**Finding the biaxial strain in the (001) plane that gives GeSnSe2 (Pmc2_1) the wanted band gap**

At which biaxial strain in the (001) plane does the band gap of GeSnSe2 (Pmc2_1) come to 0.595 eV, within 0.020 eV? Calculations with rev-vdW-DF2 in VASP answer this. Only the settings -0.5, 0, +0.5 and +1 % can be used for the calculations.

The search begins at +1 %. The result is 0.685 eV. The starting setting sat at the edge of what is available, and the value it produced is too high. That leaves only settings on one side. Running 0 % next gives 0.641 eV. The value approached the target without reaching it, so the next run moves on to −0.5 %. It gives 0.557 eV. The target of 0.595 eV falls between the results of neighbouring settings −0.5 % and 0 %. Neither of these is within the tolerance, and there is no setting in between, so the search stops here. The closer of the two is −0.5 %, with 0.557 eV. On a straight line between the two results, 0.595 eV would be reached at about −0.27 %.